## Finding the biaxial strain in the (0001) plane that gives CdGeO3 (R-3c) a target volume per atom

We look for the biaxial strain in the (0001) plane at which CdGeO3 (R-3c) has a volume per atom of 10.16 Å³, within 0.03 Å³, using r2SCAN calculations in VASP. Calculations are available only at the following settings: -2, -1, 0, +1 and +2 %.

The first run, at 0 %, gives 10.41 Å³. The value so far is too high. Since stretching a crystal usually gives it more volume, the next run moves to -1 %, which gives 10.28 Å³. The last two runs, joined by a straight line, point to about -1.9 %. The run at -2 %, the nearest setting, gives 10.15 Å³. Here the result meets the tolerance, and the search ends.